We want a crystal with a maximum zone-centre phonon frequency without LO shift of 291 cm⁻¹, give or take 10 cm⁻¹, from a set of 12 crystals of two elements. Each candidate gets its own PBEsol calculation in ABINIT 10.8.3.

Earlier calculations give the mean nearest-neighbour distance for each candidate:

| candidate | structure | mean nearest-neighbour distance (Å) |
|---|---|---|
| CsBr | rock salt | 3.620 |
| CsBr | CsCl type | 3.688 |
| SiC | zinc blende | 1.886 |
| IrSi | P2_13 | 2.466 |
| ZnO | zinc blende | 1.969 |
| AlRh | CsCl type | 2.574 |
| RbCl | rock salt | 3.272 |
| ZrPt | CsCl type | 2.871 |
| ReW | CsCl type | 2.701 |
| ScRu | CsCl type | 2.743 |
| InP | zinc blende | 2.546 |
| SrTe | rock salt | 3.303 |

Earlier results for crystals of two elements show that those with a larger mean nearest-neighbour distance mostly have a lower maximum zone-centre phonon frequency without LO shift. We use this to choose the next candidate. Candidate one is ReW, which gives 90 cm⁻¹. The last result sits below the target. Next comes ZnO, with its smaller mean nearest-neighbour distance of 1.969 Å, and it gives 384 cm⁻¹. Since the result is too high, we turn to IrSi, which has a larger mean nearest-neighbour distance (2.466 Å). It gives 354 cm⁻¹. The last result sits above the target. Next comes AlRh, with its larger mean nearest-neighbour distance of 2.574 Å, and it gives 288 cm⁻¹. This is the crystal we were looking for, so the search stops here.